**Matching a target band gap among crystals that contain indium**

The question is which of 10 crystals that contain indium has a band gap of 2.533 eV, within 0.070 eV. To answer it, the band gap is calculated with PBE in SIESTA, one candidate after the other. These calculations start from structures that had already been relaxed with PBEsol.

The known values of the mean atomic mass for all candidates are as follows.

| candidate | mean atomic mass (u) |
|---|---|
| Ga3InO6 (Cm) | 42 |
| Sr2MnInO5F (Pmmm) | 44 |
| YSc4InN6 (C2/m) | 39 |
| AlInO3 (R3c) | 38 |
| Sc4Ga3InN8 (P2/m) | 38 |
| In4Ni5Cu3 (P3m1) | 79 |
| Mn3In2Ru3C2 (P4mm) | 72 |
| Y2AlInN4 (R3m) | 47 |
| InAg2Au (P-3m1) | 132 |
| Sc2InN3 (P-3m1) | 41 |

For crystals that contain indium, earlier results suggest that the mean atomic mass and the band gap tend to move in opposite directions. Candidates with a higher mean atomic mass are therefore expected to have a smaller band gap. We start with Ga3InO6, which gives 1.725 eV. Since the value is too low, we turn to AlInO3, with a lower mean atomic mass of 38 u. The result is 2.486 eV. The result is close enough to 2.533 eV, so this crystal is the one the search was looking for.